Finding the share of Te replaced by S at which ZnTe (zinc blende) reaches a chosen mean nearest-neighbour distance

The question is at which share of Te replaced by S the mean nearest-neighbour distance of ZnTe (zinc blende) reaches 2.372 Å, to within 0.020 Å. We answer it by calculation with PBEsol in SIESTA. The calculations are limited to a fixed set of settings, namely 0, 50, 75 and 100 %, and no values in between are available.

Starting at 0 %, we find 2.626 Å. With the first run at one end of the range and its value too high, there is only one direction left to search. 75 % comes next and yields 2.371 Å. That meets the tolerance, and we can stop after two runs.